This section searches 14 crystals that contain barium for one with an effective hole mass of 3.286 mₑ to within 0.100 mₑ, calculating the effective hole mass of each candidate in turn with PBEsol in Quantum ESPRESSO 7.5. Values of the minimum direct gap from earlier calculations are given for each candidate in the table below.

```
candidate    structure  minimum direct gap (eV)
BaZrAl2O6       P2_1/c                      4.0
Ba6GeO8          Fm-3m                      0.9
Ba3Se2S           Immm                      2.0
BaS3           P-42_1m                      1.3
BaSrScBiO6          R3                      1.9
BaZrS3            P3m1                      1.5
BaCaF4            R-3m                      6.6
BaSrSnO4        Cmc2_1                      2.8
BaMo2Se2O11     Cmc2_1                      2.5
BaTe         rock salt                      1.8
BaCaTi2O6          R3m                      2.3
BaZrB2O6           R-3                      4.3
BaSrZr2O6         Amm2                      3.5
BaZrTiSnO6       F-43m                      2.5
```

Among crystals that contain barium, a larger minimum direct gap mostly goes with a larger effective hole mass, according to earlier results. The choice of the next candidate follows this trend.

Run 1: Ba6GeO8, effective hole mass 1.077 mₑ.

Below target, so the next choice is BaSrZr2O6, with a larger minimum direct gap of 3.5 eV. It yields 1.301 mₑ.

This is too low, so a crystal with a larger minimum direct gap is next: BaCaF4, with a minimum direct gap of 6.6 eV. It gives 3.571 mₑ.

Above target, so the next choice is BaZrB2O6, with a smaller minimum direct gap of 4.3 eV. It yields 3.282 mₑ.

This is within the tolerance of the target, so this crystal is the one sought.